The search varies the biaxial strain in the (111) plane until the birefringence of AlN (rock salt) matches -0.0150 within 0.0030, using PBEsol in Quantum ESPRESSO. Only the settings -2, -1, 0, +1 and +2 % are available for this search.

Starting at -1 %, the calculation gives 0.0159. This is above the target. One run does not show which way to move, so a second run follows at 0 %. It gives 0.0000. A straight line through the two latest results meets the target near +0.9 %. The closest available setting is +1 %, which gives -0.0157. With this result inside the tolerance, the search concludes after three runs.